At which biaxial strain in the (001) plane does the minimum direct gap of ScGaIn2N4 (Cmmm) reach 0.548 eV, within 0.005 eV? Calculations with PBE in SIESTA 5.4.2 answer this. Calculations can be run at -1.2, 0, +1.2 and +2.4 % and at no other settings.

At 0 %, the first calculation gives 0.521 eV. The value is too low. With only one run the direction is unknown, so the next run probes +1.2 % and gives 0.488 eV. The linear estimate from the last two runs is about -1.0 %. The next run uses the nearest available setting, -1.2 %, and gives 0.550 eV. That is close enough to 0.548 eV, and no further runs are made.